### Band gap across crystals of space group P1: search for a target value

We search 11 crystals of space group P1 for a band gap of 0.60 eV, within 0.10 eV, running PBE in GPAW on a single candidate at each step.

Earlier calculations give the formation energy of each candidate, as listed below.

| candidate | formation energy (eV/atom) |
|---|---|
| ZrSi2GeN4O2 | -1.3471 |
| Mg4Zr2SiSnN8 | -0.9587 |
| Ga4SeS5 | -0.6510 |
| TiSi2GeN4O2 | -1.3134 |
| Sc2Al3InN6 | -1.1457 |
| HfSi2GeN4O2 | -1.3233 |
| TaNb3As3P | -0.7402 |
| Na8TeSeO10 | -1.4068 |
| Mg3In3SiGe | 0.0332 |
| ZrTi2Si3O12 | -2.8796 |
| GaAuGeTeSe3 | -0.2860 |

Earlier results for crystals of space group P1 show that those with a higher formation energy mostly have a smaller band gap. This guides the choice of the next candidate. For the first candidate, Mg3In3SiGe, the calculation yields a band gap of 0.00 eV. The result lies below the target. We move to a lower formation energy and take Ga4SeS5 (-0.6510 eV/atom), which yields 1.41 eV. From a straight line through the two latest points, the target lies at a formation energy of about -0.2579 eV/atom. Among the rest, GaAuGeTeSe3 with -0.2860 eV/atom is closest. It returns 0.42 eV. The search ends here without a match. The results so far and the search rule place the wanted crystal at formation energy between -0.6510 eV/atom and -0.2860 eV/atom, but none of the untried candidates falls in that range. The closest result is that of GaAuGeTeSe3, at 0.42 eV.